## Searching crystals of three elements for a wanted formation energy

We have 11 crystals of three elements. We want one with a formation energy of −2.867 eV/atom, give or take 0.100 eV/atom. Each candidate is calculated in turn, using PBEsol in VASP. Before we start, here is the mean nearest-neighbour distance of each candidate, taken from earlier calculations.

\begin{tabular}{lr}
\hline
candidate & mean nearest-neighbour distance (Å) \\
\hline
Si2GeP4 (P2\_1/m) & 2.2588 \\
BaSrAl8 (P4/nmm) & 2.8111 \\
NaInSi (P4/nmm) & 2.8696 \\
CoNiSi2 (P2\_1) & 2.3179 \\
Fe3PO7 (R3m) & 1.7405 \\
In2CdSe4 (I-4) & 2.6099 \\
NbIr6W (P-6m2) & 2.7126 \\
TiSi3O8 (Immm) & 1.7889 \\
ZrSi2O6 (C2) & 1.6622 \\
NiAu2Sn (P4/mmm) & 2.8093 \\
CoNiMo (P3m1) & 2.5050 \\
\hline
\end{tabular}

In earlier results for crystals of three elements, mean nearest-neighbour distance and formation energy mostly rise together. So we pick candidates by their mean nearest-neighbour distance.

1. We start with BaSrAl8. The result is −0.228 eV/atom.
2. Too high, so the next pick has a smaller mean nearest-neighbour distance. That is TiSi3O8, at 1.7889 Å, and it comes out at −2.836 eV/atom.

That is our crystal. In total we made two runs.